Here is how I looked for the biaxial strain in the (001) plane that brings the Fermi velocity of AlCu3 (Fm-3m) to 11.903 ×10⁵ m/s, within 0.004 ×10⁵ m/s. All runs used PBE in CP2K. All structures had been relaxed beforehand with PBEsol. For the setting itself, the options are limited to 0, +0.8, +1.6 and +2.4 %.

Starting at 0 %, the calculation gave 11.933 ×10⁵ m/s. After the first result came back too high at an end of the range, the search could only go one way. +0.8 % was next in line and returned 11.924 ×10⁵ m/s. From a linear estimate through the last two runs, the target should be at about +2.67 %. At +2.4 %, the nearest available setting, the result was 11.849 ×10⁵ m/s. A linear estimate from the last two runs gives about +1.25 %. Running at +1.6 %, the nearest setting available, gave 11.900 ×10⁵ m/s. With that, the target of 11.903 ×10⁵ m/s is met within the tolerance, and the search is done.